# The pressure that brings Sc2AlInN4 (Pmmm) to the wanted maximum zone-centre phonon frequency without LO shift

At what pressure does Sc2AlInN4 (Pmmm) reach a maximum zone-centre phonon frequency without LO shift of 701 cm⁻¹, to within 3 cm⁻¹? I run PBEsol calculations in VASP to answer that. The available runs cover 0, 5, 10, 15 and 20 GPa, with nothing in between.

My first run is at 10 GPa. It gives 685 cm⁻¹. That is too low, and one run does not tell me which way to go, so I make a second run at 20 GPa. It gives 715 cm⁻¹.

Going by a straight line through the last two points, the target lies at about 15.3 GPa. So I take 15 GPa, the nearest setting, which gives 701 cm⁻¹. This meets the target 701 cm⁻¹ within the tolerance, so no further runs are needed.